## Screening crystals of space group P3m1 for a wanted value of the elastic constant C44

Which of 12 crystals of space group P3m1 has an elastic constant C44 of 21 GPa, within 3 GPa? The elastic constant C44 is calculated for one candidate at a time with PET-OMat-S in UPET.

Before the search starts, the mean nearest-neighbour distance of the candidates is already available from earlier calculations. The values are collected here.

| candidate | mean nearest-neighbour distance (Å) |
|---|---|
| Ta3VC2 | 2.149 |
| Ta3NbAl8 | 2.669 |
| Hg3TeSe2 | 2.737 |
| TiMoCN | 2.155 |
| Ga5InAs6 | 2.502 |
| Al2NiRh | 2.458 |
| PtSnPb4C4 | 2.338 |
| NiAuPd2 | 2.660 |
| HfNb3Mo2C3 | 2.175 |
| Ga3InSb4 | 2.718 |
| TiAlCo | 2.509 |
| Mg4SiGeO8 | 1.824 |

In earlier results for crystals of space group P3m1, those with a larger mean nearest-neighbour distance mostly had a lower elastic constant C44. This trend is used to decide which candidate to try next.

We start with Al2NiRh. Its elastic constant C44 comes out as 59 GPa.

The result lies above the target, which points to a larger mean nearest-neighbour distance. The next candidate is Hg3TeSe2, with 2.737 Å, and it gives 12 GPa.

Joining the last two results by a straight line gives a mean nearest-neighbour distance of roughly 2.684 Å for the target. The nearest candidate left is Ta3NbAl8 (2.669 Å), and it gives 70 GPa.

A linear estimate from the last two results places the target near a mean nearest-neighbour distance of 2.726 Å. The closest remaining candidate is Ga3InSb4, with 2.718 Å, which yields 20 GPa.

With this the search is complete. This crystal meets the target of 21 GPa within the tolerance.